Goal: a volume per atom of 11.22 Å³ (within 0.02 Å³) for HfO2 (P4_2/nmc), to be reached by adjusting the share of Hf replaced by Zr. All runs used r2SCAN in VASP 6.6.1. Settings available for the runs: 0, 25, 50, 75 and 100 %. Nothing in between could be run.

Run 1 was made at 100 % and gave 11.31 Å³. The result of the first run, made at an end of the range of settings, was too high. That left only the settings on one side. 50 % was tried next and gave 11.13 Å³.

Fitting a straight line to the last two runs gave about 75 %. The closest setting on hand, 75 %, was run next and gave 11.22 Å³. The search ended here, since the result was inside the tolerance. Total: three runs.